Which of 10 crystals with the rutile structure has a transverse speed of sound of 5.126 km/s, within 0.090 km/s? To find out, I calculated the transverse speed of sound for one candidate at a time. I used r2SCAN in VASP 6.6.1. The table below lists the mean nearest-neighbour distance of each candidate. These values come from earlier calculations.

```
candidate  mean nearest-neighbour distance (Å)
MnF2                                    2.0919
NbO2                                    2.0274
NiF2                                    1.9886
MgF2                                    1.9722
SiO2                                    1.7619
CoF2                                    2.0011
FeF2                                    1.9756
MgH2                                    1.9275
GeO2                                    1.8815
SnO2                                    2.0616
```

We use a trend to guide the search. For crystals with the rutile structure, earlier results link a larger mean nearest-neighbour distance to a lower transverse speed of sound in most cases. First, NbO2 is calculated. The result is 4.251 km/s. Since the value is too low, the search moves to a smaller mean nearest-neighbour distance. The next candidate is MgF2, with 1.9722 Å. It gives 4.209 km/s. The result for MgF2 is further from the target than before. The rule of thumb predicted the opposite. So the mean nearest-neighbour distance does not explain everything. The search continues from here. Since the value is too low, the search moves to a smaller mean nearest-neighbour distance. The next candidate is MgH2, with 1.9275 Å. It gives 5.132 km/s. This crystal meets the target. No further candidates need to be checked.